To find the pressure at which Sr3Hf2O7 (I4/mmm) has a volume per atom of 14.45 Å³ (within 0.03 Å³), I ran a series of r2SCAN calculations in VASP. It should be said that the calculations are restricted to 0, 1.5, 3, 4.5 and 6 GPa.

At 0 GPa, the calculation gives 14.61 Å³.

At this point the result is too high. It is known that pressure lowers the volume per atom, so the search moves to 1.5 GPa. This gives 14.46 Å³. This agrees with 14.45 Å³ within the tolerance, so no further runs are needed.